Target: a Fermi velocity of 3.419 ×10⁵ m/s ± 0.050 ×10⁵ m/s, among 8 crystals that contain iodine. Each Fermi velocity is calculated individually with PBE in SIESTA.

Previous calculations provide the mean nearest-neighbour distance of every candidate, as listed below.

| candidate | structure | mean nearest-neighbour distance (Å) |
|---|---|---|
| NiPtAsI | P3m1 | 2.5712 |
| CoPtAsI | P3m1 | 2.5351 |
| MgCuPI | P4/mmm | 2.7687 |
| CuPtAsI | P3m1 | 2.5981 |
| PdPtAsI | P3m1 | 2.7050 |
| Co2PI | P-6m2 | 2.4190 |
| NiAgAsI | R3m | 2.5890 |
| LuI2 | fluorite | 3.2285 |

Earlier results for crystals that contain iodine show that those with a larger mean nearest-neighbour distance mostly have a higher Fermi velocity. This guides the choice of the next candidate.

Starting with CuPtAsI, we obtain a Fermi velocity of 4.003 ×10⁵ m/s. Since the value is too high, we choose CoPtAsI, whose mean nearest-neighbour distance is smaller at 2.5351 Å. The result is 2.450 ×10⁵ m/s. A straight line through the last two results puts the target at a mean nearest-neighbour distance of about 2.5744 Å. Of the remaining candidates, NiPtAsI comes nearest (2.5712 Å) and gives 3.390 ×10⁵ m/s. This is the crystal the search was looking for.